**Transverse speed of sound as a criterion for choosing among crystals of space group Cm**

The question considered here is which of 10 crystals of space group Cm has a transverse speed of sound of 2.881 km/s, within 0.060 km/s. The transverse speed of sound is calculated for one candidate at a time with PBE in GPAW.

Earlier calculations provide the volume per atom for every candidate. These values are given in the following table.

| candidate | volume per atom (Å³) |
|---|---|
| AlGa5As6 | 23.91 |
| Na2Bi2TeS3 | 26.66 |
| Al2GaSbAs2 | 25.71 |
| TaNbP2 | 15.95 |
| SiGe3Sn2 | 27.06 |
| Li2TiCu2S4 | 18.97 |
| Si11Ge | 20.77 |
| Zn2CdSe2S | 24.14 |
| Al3Ga3Bi2SbAs3 | 27.69 |
| GeSnS2 | 23.18 |

Earlier results for crystals of space group Cm show that those with a larger volume per atom mostly have a lower transverse speed of sound. This guides the choice of candidates. For Si11Ge, the first candidate, the calculation yields 4.898 km/s. Since the value is too high, Al3Ga3Bi2SbAs3 is calculated next, its volume per atom (27.69 Å³) being larger. The result is 2.309 km/s. A straight line through the preceding two results points to a volume per atom of about 26.16 Å³. The candidate nearest this value is Al2GaSbAs2 (25.71 Å³), for which 2.885 km/s is obtained. With 2.885 km/s, Al2GaSbAs2 reaches the target after three runs.